# Searching among crystals that contain lanthanum for a crystal with a chosen mean nearest-neighbour distance

Among 9 crystals that contain lanthanum, the aim is to find a crystal with a mean nearest-neighbour distance of 1.55 Å, within 0.03 Å. Each candidate is calculated in turn, using PBEsol in Quantum ESPRESSO.

For all candidates the mean atomic mass is known in advance, as the following table shows.

```json
[
  {"candidate": "KLaC2O6", "structure": "Cm", "mean atomic mass (u)": 29.8},
  {"candidate": "KLaHf2O6", "structure": "I-42m", "mean atomic mass (u)": 63.1},
  {"candidate": "LaO", "structure": "rock salt", "mean atomic mass (u)": 77.5},
  {"candidate": "La2AlGaO6", "structure": "P4/mmm", "mean atomic mass (u)": 47.1},
  {"candidate": "La2AlBiO6", "structure": "Fm-3m", "mean atomic mass (u)": 61.0},
  {"candidate": "LaNbSe4", "structure": "C2/c", "mean atomic mass (u)": 91.3},
  {"candidate": "La4Al3GaO12", "structure": "R-3", "mean atomic mass (u)": 44.9},
  {"candidate": "LaTaSi2O8", "structure": "I-4m2", "mean atomic mass (u)": 42.0},
  {"candidate": "LaNi2Ge2", "structure": "I4/mmm", "mean atomic mass (u)": 80.3}
]
```

In earlier results for crystals that contain lanthanum, crystals whose mean atomic mass is higher mostly have a mean nearest-neighbour distance that is larger, which serves as a guide for the selection. The first candidate is LaO, whose mean nearest-neighbour distance comes out as 2.54 Å. With the last result too high, KLaC2O6 is chosen next for its lower mean atomic mass of 29.8 u. Its calculation gives 1.54 Å. The result matches the target of 1.55 Å within the tolerance, so the search stops with this crystal.